### Matching a target phonon-limited resistivity at 300 K within a set of crystals of space group P-3m1

Here the aim was a phonon-limited resistivity at 300 K of 10.03 μΩ cm, within 1.00 μΩ cm, among 8 crystals of space group P-3m1. Each candidate was calculated in turn at the PBEsol level in the unnamed plane-wave code. Earlier calculations provide the Drude plasma energy for every candidate, as given below.

| candidate | Drude plasma energy (eV) |
|---|---|
| In3Pt2 | 5.23 |
| ZrTi | 3.26 |
| Ag3Sn | 8.26 |
| CoAuSn2 | 5.79 |
| CuIr | 6.36 |
| InAg3 | 8.18 |
| CaAl2Si2 | 2.40 |
| Al3CoNi2 | 5.62 |

For crystals of space group P-3m1, earlier results indicate that the phonon-limited resistivity at 300 K is mostly lower where the Drude plasma energy is higher. This served as a guide in the search. With Ag3Sn as the first candidate, the phonon-limited resistivity at 300 K is 6.51 μΩ cm. Being too low, the value calls for a lower Drude plasma energy. For InAg3, with 8.18 eV, the result is 5.46 μΩ cm. Against the expected trend, InAg3 moved the result further from the target. Since the Drude plasma energy does not account for everything, we continued. With the value below the target, we turned to CoAuSn2, whose Drude plasma energy is lower at 5.79 eV, giving 10.57 μΩ cm. No other candidates were needed, because this crystal meets the target of 10.03 μΩ cm within the tolerance.